Aim: find the biaxial strain in the (110) plane at which GaAlP2 (P-4m2) has a band gap of 1.31 eV (tolerance 0.02 eV). Method: PBE, run in FLEUR MaX-R8.1. Before these runs the structures were relaxed with a different method, PBEsol. Calculations are limited to the settings 0, +1.2, +2.4 and +3.6 %.

First run at 0 %: 1.59 eV. An end setting was used first and its value is too high. Only one side is left to search, and +2.4 % comes next, with 1.30 eV. That meets the target of 1.31 eV within tolerance. No further runs needed.